The search determines the share of Se replaced by S at which the volume per atom of Zn4TeSe3 (Amm2) reaches 21.76 Å³ to within 0.10 Å³, using PET-MAD-S 1.6 calculations in UPET 0.3.1. Values exist only at 0, 33.3, 66.7 and 100 %, with no intermediate settings.

The first run, at 66.7 %, gives 22.51 Å³.

The result exceeds the target, and a single run fixes no direction, so a trial at 0 % is made, giving 24.15 Å³.

By a straight line through the two latest runs, the target lies at about 97 %, so 100 % is next, giving 21.74 Å³.

The result matches the target of 21.76 Å³ within the tolerance, so the search ends after three runs.